Using PBEsol in the unnamed plane-wave code, we look for the biaxial strain in the (111) plane that brings the mean nearest-neighbour distance of V3Si (Pm-3n) to 2.3946 Å, within 0.0007 Å. We treat the settings as a discrete list: -0.5, 0, +0.5 and +1 %. A run at any value outside this list is not possible.

The first run, at +0.5 %, gives 2.3969 Å. The last value is too high, and stretching a crystal usually moves its atoms apart. So we step to −0.5 %, where the calculation returns 2.3897 Å. A straight line through the last two runs reaches the target at about +0.18 %. The nearest available setting is 0 %, which gives 2.3932 Å. The target, 2.3946 Å, lies between the results for 0 % and +0.5 %, but neither is within the tolerance. The closest is 0 %, with 2.3932 Å. A straight line between the two results reaches the target at about +0.19 %.